To establish the biaxial strain in the (0001) plane that gives InAlN2 (P3m1) an elastic constant C11 of 247.6 GPa, within 2.0 GPa, a series of PBEsol calculations is run in Quantum ESPRESSO 7.5. Calculations are available only at -1.6, -0.8, 0, +0.8 and +1.6 %.

A first calculation at 0 % yields 262.9 GPa.

The value lies above the target, but with only one point the direction in which to proceed is undetermined. A run at +0.8 % gives 253.5 GPa.

On a linear estimate from the last two points, the target would be met at about +1.30 %. A run at +1.6 %, the nearest setting available, gives 244.3 GPa.

The target of 247.6 GPa lies between the results for +0.8 % and +1.6 %, which are neighbouring settings, but neither result is within the tolerance. The closer of the two is +1.6 %, with 244.3 GPa. Linear interpolation between the two results reaches the target at about +1.31 %.